**Which of the films with (110) faces comes closest to a target density of states near the Fermi level**

The question is which of 11 films with (110) faces has a density of states near the Fermi level of 0.33 states/eV per atom, within 0.03 states/eV per atom. The density of states near the Fermi level is calculated with r2SCAN in VASP 6.6.1, one candidate at a time.

Earlier calculations give the mean nearest-neighbour distance of every candidate, listed below.

| candidate | crystal structure | film | mean nearest-neighbour distance (Å) |
|---|---|---|---|
| NiIrSiGe(110) | Pmm2 | 9.1 Å | 2.374 |
| WSi2(110) | I4/mmm | 11.3 Å | 2.534 |
| TiNbC2(110) | P4/mmm | 6.6 Å | 2.148 |
| Al2NiRh(110) | P4/mmm | 8.3 Å | 2.467 |
| TiNbCu2(110) | P4mm | 4.4 Å | 2.549 |
| RhO2(110) | rutile | 6.3 Å | 1.936 |
| TiFe(110) | CsCl type | 16.5 Å | 2.496 |
| V2RuMo(110) | Heusler | 4.2 Å | 2.437 |
| SnAs(110) | rock salt | 4.0 Å | 2.701 |
| Mo(110) | bcc | 6.6 Å | 2.665 |
| Cs2WCl6(110) | Fm-3m | 10.7 Å | 2.645 |

Going by earlier results for films with (110) faces, those with a larger mean nearest-neighbour distance mostly have a higher density of states near the Fermi level. This guides which one to try.

For Mo(110), the first candidate, the calculation gives 0.93 states/eV per atom.

With the last result too high, NiIrSiGe(110) follows (mean nearest-neighbour distance 2.374 Å, which is smaller), and it gives 0.34 states/eV per atom.

Close enough: this is the crystal that was wanted.